Finding the biaxial strain in the (110) plane that gives MnGa4 (Im-3m) a chosen volume per atom

For MnGa4 (Im-3m), the volume per atom is to be brought to 16.869 Å³ within 0.050 Å³ by choosing the biaxial strain in the (110) plane. Runs use PBEsol in VASP. The available settings are -1, 0, +1 and +2 %, and no others.

The search begins at 0 %, which gives 16.742 Å³. The value so far is too low. Since stretching a crystal usually gives it more volume, the next setting is +1 %, on the side this points to. It gives 16.984 Å³. No setting meets the tolerance. The target of 16.869 Å³ lies between the results for 0 % and +1 %, which are neighbouring settings, but neither is close enough. The nearer is +1 %, at 16.984 Å³. A straight line between the two results reaches 16.869 Å³ at about +0.5 %.